**Finding the pressure at which LiNbO3 (R3c) has a given minimum direct gap**

The task is to find the pressure at which LiNbO3 (R3c) has a minimum direct gap of 3.652 eV. A deviation of 0.010 eV is allowed. Each run is a calculation with PBEsol, done in VASP. Calculations are available only at 0, 4, 8 and 16 GPa.

The first run is at 0 GPa. It gives 3.499 eV. Step 2. The value from the first run is too low. That run used an end setting, so all remaining settings lie on one side of it. We take 8 GPa next. The result is 3.659 eV. The target of 3.652 eV is reached within the tolerance. The search ends after two runs. For exactly 3.652 eV, interpolation between the runs gives about 7.65 GPa.